The question is which of 14 crystals of two elements has a Young's modulus of 163.9 GPa, within 10.0 GPa. The Young's modulus is calculated with revPBE in SIESTA 5.4.2, for one candidate at a time.

The table below lists the mean nearest-neighbour distance of each candidate. These values come from earlier calculations.

| candidate | mean nearest-neighbour distance (Å) |
|---|---|
| HfRu (CsCl type) | 2.8262 |
| RuSi (P2_13) | 2.4020 |
| AlNi (CsCl type) | 2.5202 |
| YZn (CsCl type) | 3.1098 |
| ZnAu (CsCl type) | 2.7502 |
| InPt3 (Cu3Au type) | 2.8837 |
| BaSr3 (Fm-3m) | 4.1377 |
| SiGe (zinc blende) | 2.4580 |
| WO3 (P6/mmm) | 1.9248 |
| Ba3Sr (Fm-3m) | 4.1997 |
| NbRh3 (Cu3Au type) | 2.7653 |
| ZrO2 (rutile) | 2.1236 |
| Al2Rh (P4/mmm) | 2.5667 |
| Ge3C (P-4m2) | 2.2214 |

Earlier results for crystals of two elements show that those with a larger mean nearest-neighbour distance mostly have a lower Young's modulus. This guides the choice. First, NbRh3 is calculated. The result is 359.0 GPa. The result is too high. The next candidate is Ba3Sr, with a larger mean nearest-neighbour distance of 4.1997 Å. It gives 34.7 GPa. This falls short of the target. The next crystal, YZn, has a smaller mean nearest-neighbour distance of 3.1098 Å. Its result is 85.7 GPa. This is too low. So the next candidate should have a smaller mean nearest-neighbour distance. It is HfRu, with a mean nearest-neighbour distance of 2.8262 Å. It gives 250.1 GPa. By a linear estimate, the target needs a mean nearest-neighbour distance of about 2.9749 Å. Among the remaining crystals, InPt3 is closest (2.8837 Å). It gives 168.0 GPa. That matches the target. No further crystal needs to be checked.